**Finding the pressure at which ZrTiSiGe (Pm) reaches a target density**

The aim was to find the pressure that brings the density of ZrTiSiGe (Pm) to 6.42 g/cm³, within a tolerance of 0.03 g/cm³, on the basis of PBEsol calculations carried out in the unnamed code. Runs can be carried out only at 0, 4, 8 and 12 GPa, with no intermediate settings.

Starting at 12 GPa, we obtain 6.58 g/cm³. With the current value too high, the choice of the next setting follows from the fact that pressure raises the density. Accordingly, 8 GPa is calculated next and yields 6.42 g/cm³. The value is within the tolerance, which ends the search.